Which of 11 crystals of space group P6_3mc has an elastic constant C33 of 355.03 GPa, within 10.00 GPa? The elastic constant C33 is calculated with PBE in VASP, one candidate at a time.

The table lists the volume per atom of every candidate, as known from earlier calculations.

```
candidate  volume per atom (Å³)
Ga2InP3                   22.68
MoSiC2                    11.73
MgCd2Te3                  35.68
TaSiC2                    12.46
MgCd2S3                   25.07
Ga2InN3                   13.17
LiRuN                     12.75
MgBeSe2                   21.95
Ga2InSb3                  32.20
CdO                       17.12
HfSiC2                    13.29
```

For crystals of space group P6_3mc, earlier results link a larger volume per atom mostly to a lower elastic constant C33. The next candidate is picked accordingly.

First: Ga2InP3, giving 155.76 GPa. Below the target, so a smaller volume per atom is needed: MoSiC2, at 11.73 Å³, gives 425.35 GPa. A linear estimate places the target near a volume per atom of 14.59 Å³. Of the remaining candidates, HfSiC2 (13.29 Å³) is closest and yields 357.91 GPa. So this crystal is the one sought.